### The pressure needed for a chosen change in volume per atom in AlCuO2 (R-3m)

For AlCuO2 (R-3m), which pressure brings the change in volume per atom to −2.2 %, within 0.1 %? We calculate it with rigid-ion Morse, using LAMMPS. The available runs are at 2, 4, 6 and 8 GPa only.

At 2 GPa the result is −1.1 %. The first run used an end of the available range and gave a value above the target. Only settings on one side remain, so 4 GPa is run next. It gives −2.2 %. That is inside the tolerance. No further runs are needed.